Which of 16 crystals of space group Imma has a shear modulus of 31.84 GPa? A deviation of up to 2.00 GPa is accepted. The shear modulus is computed with SevenNet-0 in SevenNet 0.13.0, for one crystal after another.

Each candidate has a volume per atom from earlier calculations. These values are collected in the following table.

```
candidate	volume per atom (Å³)
LiCuPt	15.4
ZnGeSnO4	13.4
SrNiPt	18.8
BaZrTi2O7	12.7
WMoSi4	13.7
MnCoNiPt	12.5
HfMnW	16.5
AlGaO3	9.4
TiMnCo	12.3
BaPdS2	23.2
ZnCdSnO4	13.4
ZrVMn	15.5
Ba2ZrHfSO5	16.8
HfMnCo	14.0
MnCo2Sn3	18.0
TiMnZnO4	11.6
```

Among crystals of space group Imma, a larger volume per atom mostly goes with a lower shear modulus. The search uses this to choose the next candidate.

The first calculation is for HfMnCo. The shear modulus is 38.78 GPa. This result is too high. The next candidate therefore has a larger volume per atom. It is LiCuPt, with a volume per atom of 15.4 Å³. Its result is 39.03 GPa. The result for LiCuPt does not follow the rule of thumb. It lies further from the target. Other factors besides the volume per atom matter. Since the value is too high, the next crystal needs a larger volume per atom. HfMnW has a volume per atom of 16.5 Å³. Its calculated value is 37.66 GPa. The value exceeds the target. A crystal with a larger volume per atom is chosen next: Ba2ZrHfSO5, at 16.8 Å³. It gives 73.05 GPa. The result for Ba2ZrHfSO5 moved away from the target, against the rule of thumb. So the volume per atom is not all that counts. The search continues. Since the value is too high, the next crystal needs a larger volume per atom. BaPdS2 has a volume per atom of 23.2 Å³. Its calculated value is 18.08 GPa. The value is too low. SrNiPt is calculated next, because its volume per atom of 18.8 Å³ is smaller. The result is 31.61 GPa. Its result matches the target of 31.84 GPa within the tolerance. This crystal is the one sought.